This search looks among 12 crystals that contain aluminium for a minimum direct gap of 0.94 eV, within 0.10 eV, calculating one candidate at a time with PBE in GPAW. The crystal structures had been relaxed with PBEsol before these calculations.

The mean atomic mass of each candidate is already known and is listed below.

| candidate | mean atomic mass (u) |
|---|---|
| Al3Sb2As (P3m1) | 66.56 |
| AlGaInSb3 (Cm) | 96.13 |
| AlGaInN3 (P2_1) | 42.26 |
| BaHfAl2O6 (P2_1/m) | 46.58 |
| Al2Ga2SbAs3 (Fmm2) | 67.49 |
| Al3InSb4 (Amm2) | 85.35 |
| Al2InN3 (Cmc2_1) | 35.13 |
| Al2InP3 (I-4m2) | 43.62 |
| AlGa4As2P3 (Cm) | 54.86 |
| ScAlN2 (R3m) | 24.99 |
| ScAlN2 (C2/m) | 24.99 |
| Al7InN8 (P4/mmm) | 25.98 |

Earlier results for crystals that contain aluminium show that those with a higher mean atomic mass mostly have a smaller minimum direct gap, and this guides the choice. The search begins with Al7InN8, which gives 3.68 eV. Al3InSb4 follows, as its mean atomic mass of 85.35 u is higher and the last result was too high. The result is 0.88 eV. With the target of 0.94 eV met within the tolerance, this crystal is the one that was looked for.